Finding the right share of O replaced by Se for the mean nearest-neighbour distance of GeO2 (P3_121)

Our aim was to tune the share of O replaced by Se until the mean nearest-neighbour distance of GeO2 (P3_121) came within 0.03 Å of 2.19 Å. All runs were done in SevenNet with SevenNet-0. The calculations could be done at 0, 66.7, 83.3 and 100 % only.

We started at 0 % and got 1.76 Å. The value from the first run, at the extreme setting, was too low. With only one direction left to go, we moved on to 66.7 %. This run gave 2.07 Å. From a straight line through the last two runs we expect the target at about 93 %. The nearest setting is 100 %, giving 2.40 Å. The linear estimate from the last two runs is about 79 %. We used 83.3 %, the nearest available setting, which gives 2.21 Å. That is within the tolerance, so the search stops here.